The task is to find the biaxial strain in the (001) plane at which BaCu2Se2 (I4/mmm) has a mean nearest-neighbour distance of 2.677 Å, within 0.001 Å. The calculations use r2SCAN in GPAW 26.7.0. Runs are possible only at -1.5, -1, -0.5 and 0 %.

The first run is at 0 % and gives 2.688 Å.

So far the value is too high. It is known that stretching a crystal usually moves its atoms apart. This points to -1 % as the next setting. The result is 2.681 Å.

The linear estimate from the last two runs is about -1.57 %. The next run uses the nearest available setting, -1.5 %, and gives 2.677 Å.

The result is close enough to the target. No further runs are needed.